### Finding a suitable band gap among sheets that contain bromine

The aim is to find, among 10 sheets that contain bromine, a crystal whose band gap is 3.76 eV to within 0.10 eV. Candidates were calculated one after another using r2SCAN+D3(BJ) in VASP 6.6.1. The following table lists the mean nearest-neighbour distance of each candidate, taken from earlier calculations.

| candidate | form | mean nearest-neighbour distance (Å) |
|---|---|---|
| MoTe4Br | 2 layers | 2.76 |
| TiBrO | single layer | 2.21 |
| IrBr3 | single layer | 2.50 |
| ZnCdBr2Cl2 | 2 layers | 2.55 |
| CdGeBr6 | 2 layers | 2.53 |
| Mg4I5Br3 | single layer | 2.78 |
| Zn2PBr | single layer | 2.35 |
| CdBr2 | turned 180°, Br over Br | 2.79 |
| Ag2IBr | turned 180°, I over Ag | 2.77 |
| TiPBr | single layer | 2.49 |

Earlier results for sheets that contain bromine show that those with a larger mean nearest-neighbour distance mostly have a larger band gap. This tendency guides the choice of the next candidate.

Starting with TiBrO, the result is 0.00 eV. The next candidate is MoTe4Br, selected for its larger mean nearest-neighbour distance of 2.76 Å, since the previous value was too low. Its result is 1.17 eV. The value lies below the target. CdBr2, whose mean nearest-neighbour distance is larger at 2.79 Å, is therefore calculated next and gives 3.78 eV. This crystal meets the target within the tolerance and is the one sought.